# Which biaxial strain in the (0001) plane brings the volume per atom of Ga3InTeSe3 (P3m1) to a set value?

At which biaxial strain in the (0001) plane does the volume per atom of Ga3InTeSe3 (P3m1) reach 27.6 Å³, within 0.1 Å³? You answer this with PET-OMat-S+D3(BJ) calculations in UPET. Only the settings 0, +1, +2 and +3 % are available for runs.

You start at 0 % and obtain 27.0 Å³. So far the result is too low. We know that stretching a crystal usually gives it more volume. This tells us which side to search, and the next run uses +1 %, which gives 27.3 Å³.

A linear estimate from the last two runs points to about +2.0 %. You take the closest setting, +2 %, and get 27.6 Å³. With this result the search is complete.